**Tuning the density of states near the Fermi level of Hf3Ru3BiAs2 (P3) by varying the biaxial strain in the (0001) plane**

We sought the biaxial strain in the (0001) plane at which the density of states near the Fermi level of Hf3Ru3BiAs2 (P3) reaches 0.555 states/eV per atom, within 0.010 states/eV per atom. The density of states near the Fermi level was calculated with PBE in SIESTA 5.4.2. All structures were first relaxed with PBEsol. Only 0, +1.5, +3 and +4.5 % are available as settings for the runs.

The run at +3 % gives 0.639 states/eV per atom. Since the result is too high, we tried +4.5 % to see the trend. It gives 0.741 states/eV per atom.

From a straight line through the last two results, the target lies at about +1.8 %. At +1.5 %, the closest setting, the value is 0.552 states/eV per atom. With 0.552 states/eV per atom at +1.5 %, the target is met after three runs.